At which thickness of a film with (110) faces does the ionisation energy of AlSb (zinc blende) reach 5.32 eV, within 0.02 eV? I answered this with HSE06 calculations in VASP. Before these calculations, the structures had been relaxed with PBE. The only settings available for runs are 4.4, 8.8, 13.2 and 17.6 Å.

I started at 17.6 Å, which gives 5.26 eV. The next run uses 13.2 Å and gives 5.27 eV. I chose it because the first run, made at the extreme setting, gave a result that was too low, so only settings on one side were left. That step went the right way but not far enough, so I went further, to 4.4 Å. It gives 5.61 eV. The runs at 4.4 Å and 13.2 Å bracket the target. At 8.8 Å, which lies between them, the result is 5.31 eV. That is within the tolerance, so the search ends here.

Here are all the runs described above, in the order I made them.

| thickness (Å) | ionisation energy (eV) |
|---|---|
| 17.6 | 5.26 |
| 13.2 | 5.27 |
| 4.4 | 5.61 |
| 8.8 | 5.31 |